**A band gap to order: choosing from crystals of space group Cm that contain phosphorus**

I had 15 crystals of space group Cm that contain phosphorus and wanted one with a band gap of 0.7 eV, give or take 0.1 eV. Using G0W0@PBE in VASP, I calculated the band gap for one candidate after another. Before these calculations, I had relaxed the crystal structures with PBE. The mean atomic mass is already known for all candidates, as listed here:

```
candidate      mean atomic mass (u)
Ga4As3P                       66.83
Al2Ga2AsP3                    45.16
Al5InP6                       36.30
AlGa2InP4                     50.64
Al2Ga4Sb3P3                   65.92
Al5GaP6                       32.54
Al2Ga4As3P3                   54.21
GaInAsP                       72.61
AlGaInP3                      50.74
Ga3InP4                       55.99
Ga6As5P                       68.66
AlGa3As2P2                    55.99
Ga2AsP                        61.34
Al3SbAsP                      51.43
Al2Ga4SbAs2P3                 58.12
```

In earlier results for crystals of space group Cm that contain phosphorus, a higher mean atomic mass is mostly paired with a smaller band gap. I used that pattern to decide which candidate to try.

I began with Ga4As3P and got 1.2 eV.

The result is above the target, so I picked GaInAsP, whose mean atomic mass is higher at 72.61 u. It gives 0.7 eV.

That meets the target of 0.7 eV, so this crystal is the one.